Matching a target minimum optical phonon frequency within a set of crystals that contain phosphorus

Using PBEsol in GPAW, we work through 12 crystals that contain phosphorus, one at a time, in search of a minimum optical phonon frequency of 40 cm⁻¹ within 4 cm⁻¹. We start from the known mean atomic mass of the candidates, listed below.

<table>
<tr><th>candidate</th><th>mean atomic mass (u)</th></tr>
<tr><td>In2PN (Pmn2_1)</td><td>69</td></tr>
<tr><td>In3SbP2 (P3m1)</td><td>88</td></tr>
<tr><td>BeGeP2 (I-42d)</td><td>36</td></tr>
<tr><td>AlPSe4 (I-4)</td><td>62</td></tr>
<tr><td>Ru2P (antifluorite)</td><td>78</td></tr>
<tr><td>In3As2P (C222_1)</td><td>88</td></tr>
<tr><td>AlSbAsP (Pmm2)</td><td>64</td></tr>
<tr><td>In3AsP2 (I4/mmm)</td><td>80</td></tr>
<tr><td>GaP (wurtzite)</td><td>50</td></tr>
<tr><td>In2PBr (Pmn2_1)</td><td>85</td></tr>
<tr><td>Si2P2S (Cmc2_1)</td><td>30</td></tr>
<tr><td>Al4SbAs2P (Pm)</td><td>51</td></tr>
</table>

Earlier results establish a rule that holds for crystals that contain phosphorus: as the mean atomic mass rises, the minimum optical phonon frequency mostly falls. This rule steers the search. Our first calculation, for GaP, gives a minimum optical phonon frequency of 72 cm⁻¹. The value exceeds the target, so we move to AlPSe4, whose mean atomic mass of 62 u is higher. It gives 55 cm⁻¹. A straight line through the last two results puts the target at a mean atomic mass of about 73 u. Of the remaining candidates, In2PN comes closest, with 69 u, and gives 43 cm⁻¹. With this value within the tolerance, the search has found its crystal after three runs.